The target is a volume per atom of 21.0 Å³ for BeF2 (P6_222), within 0.9 Å³. The corresponding share of Be replaced by Zn is located by a sequence of SevenNet-l3i5+D3(BJ) calculations in SevenNet. The set of settings at which runs are possible is limited to 0, 33.3, 66.7 and 100 %.

A first calculation at 100 % gives 23.1 Å³.

The search began at an extreme of the available settings. The value obtained there was too high, which leaves only settings on one side. Of these, 66.7 % is taken next and gives 18.7 Å³.

Between 66.7 % and 100 %, two neighbouring settings, the result passes through the target value of 21.0 Å³, yet neither setting gives a result within the tolerance. 100 % is the closer of the two, with 23.1 Å³. By linear interpolation, the target would be reached at about 84 %.